At which shear strain between [110] and [001] does SnO2 (Pa-3) have a mean nearest-neighbour distance of 2.0684 Å? A deviation of up to 0.0009 Å is accepted. The search uses rigid-ion Morse calculations run in LAMMPS 22 Jul 2025. Runs are possible only at the following settings: 0, +1.12, +2.25 and +3.38 %.

The first setting is 0 %. It yields 2.0858 Å. Run 1 used the outermost setting. The value was above the target. Settings past this end do not exist. The search therefore continues inward with +1.12 %. This run gives 2.0797 Å. The last two results define a straight line. It meets the target near +3.2 %. The next run is at +3.38 %, the nearest available setting, and gives 2.0679 Å. This matches the target of 2.0684 Å closely enough. The search ends.